The goal is to find, among 11 crystals of space group Cm that contain phosphorus, a crystal whose volume per atom is 15.7 Å³ to within 0.5 Å³. The volume per atom was computed with SevenNet-0 in SevenNet 0.13.0, candidate by candidate. Known mean atomic mass for all candidates:

| candidate | mean atomic mass (u) |
|---|---|
| AlGaIn2P4 | 56.28 |
| GaIn3AsP3 | 72.75 |
| AlIn4SbP4 | 73.19 |
| Al2B2SbP3 | 36.28 |
| Al3GaAs3P | 50.80 |
| AlIn4BiP4 | 81.91 |
| AlIn4AsP4 | 68.51 |
| WMo4As3P2 | 85.44 |
| AlIn2P3 | 58.26 |
| Al5GaP3N3 | 28.30 |
| AlIn2Sb2P | 88.52 |

Earlier results for crystals of space group Cm that contain phosphorus show that a higher mean atomic mass mostly goes with a larger volume per atom, so that's a useful guide for picking the next candidate.

Al3GaAs3P comes first, at 22.8 Å³.

Since the result is above the target, I picked a crystal with a lower mean atomic mass, Al5GaP3N3 with 28.30 u, and got 15.2 Å³.

This crystal fits 15.7 Å³, which means the search is over after two runs.